This search looks for the biaxial strain in the (10-10) plane at which V2O3 (R-3c) has a density of 5.411 g/cm³, within 0.008 g/cm³. Each run uses PBEsol in VASP 6.6.1. Runs are available only at -3, -2, -1 and 0 %.

Starting at -2 %, the calculation gives 5.390 g/cm³.

The last result was too low. The next setting was chosen on the side indicated by a known effect. That effect is that stretching a crystal usually lowers its density. With -3 %, the value is 5.430 g/cm³.

The settings -3 % and -2 % are neighbours. The target of 5.411 g/cm³ lies between their results. Neither result is within the tolerance. The closer one is -3 %, with 5.430 g/cm³. A straight line between the two results reaches the target at about -2.5 %.